TaNbO5 (P2/m): setting the mean nearest-neighbour distance by shear strain between [010] and [100]

We look for the shear strain between [010] and [100] that gives TaNbO5 (P2/m) a mean nearest-neighbour distance of 1.8838 Å, to within 0.0005 Å. Each run is a PET-MAD-S 1.6 calculation in UPET. Only a limited set of settings is available. It consists of 0, +1.12, +2.25 and +3.38 %.

The search begins at +1.12 %, with a result of 1.8865 Å. The result is too high. One run says nothing about direction. So +2.25 % is tried. The result is 1.8847 Å. Still short of the target. Going further, to +3.38 %, gives 1.8835 Å. The result matches 1.8838 Å within the tolerance. We stop here. Exactly 1.8838 Å lies at about +3.10 %, interpolated between runs.